Which of the crystals of four elements has the wanted band gap

The question is which of 14 crystals of four elements has a band gap of 3.55 eV, within 0.10 eV. The band gap is calculated with LDA in ABINIT, one candidate at a time. Before these calculations, the structures were relaxed with PBEsol, a different method.

Below is the mean atomic mass of each candidate, which is already known.

| candidate | structure | mean atomic mass (u) |
|---|---|---|
| Y2Tl2Te3S | Cm | 125.18 |
| ScAl2InN4 | P3m1 | 33.72 |
| GaSb2AsP2 | I-4m2 | 75.02 |
| Na2AlBS4 | I-4 | 26.50 |
| AlGa2SbAs2 | I-4m2 | 73.01 |
| Al2GaAsP2 | I-4m2 | 43.43 |
| GaInBP3 | P3m1 | 48.05 |
| Ba2HfPbO6 | P4/mmm | 75.63 |
| Zr2HfTiO8 | C222 | 44.73 |
| Sr2TiPbO6 | P4mm | 52.63 |
| Mg2GeSnO6 | R3 | 33.59 |
| Sr2ZrTiO6 | Pmm2 | 41.03 |
| Sr2ZrHfO6 | Fm-3m | 54.09 |
| Ba2CuClO2 | R-3m | 67.61 |

Earlier results for crystals of four elements show that those with a higher mean atomic mass mostly have a smaller band gap. I used this to choose the candidates. First candidate: Sr2ZrTiO6, giving 2.50 eV. The result is below the target, so I took Na2AlBS4, with a lower mean atomic mass of 26.50 u. It gives 3.53 eV. This crystal is the one being sought, so the search ends after two runs.